Pressure and the mean nearest-neighbour distance of LaYAl2O6 (P4/mmm)

For LaYAl2O6 (P4/mmm), the pressure is sought at which the mean nearest-neighbour distance equals 2.0261 Å, with a tolerance of 0.0020 Å. The values are obtained from calculations with PBE in GPAW 26.7.0. For this purpose, computations are limited to the values 0, 2.5, 5 and 7.5 GPa.

The search begins at 0 GPa, where the result is 2.0293 Å.

The result so far is too high. The relation that pressure usually brings the atoms closer together determines the side on which the search continues, and the calculation at 2.5 GPa yields 2.0211 Å. Between the neighbouring settings 0 GPa and 2.5 GPa the computed value passes through the target of 2.0261 Å, but neither calculation comes within the tolerance. The best available result is that of 0 GPa, at 2.0293 Å, while a linear estimate between the two places the target near 1.0 GPa.